For W3MoSe6S2 (P3m1), we seek the strain along [11-20] under uniaxial stress at which the density comes to 8.713 g/cm³ within 0.010 g/cm³, using PBE+D3(BJ) calculations in GPAW. Calculations are available only at -2.4, -1.2, 0, +1.2 and +2.4 %, so the answer must be chosen from these settings.

The first run, at 0 %, gives 8.575 g/cm³. It is known that stretching a crystal usually lowers its density. The present value is too low, so the search moves to -1.2 % and obtains 8.644 g/cm³.

A straight line through the last two runs reaches the target near -2.4 %. The nearest available setting, -2.4 %, gives 8.716 g/cm³. With this result inside the tolerance, the search stops.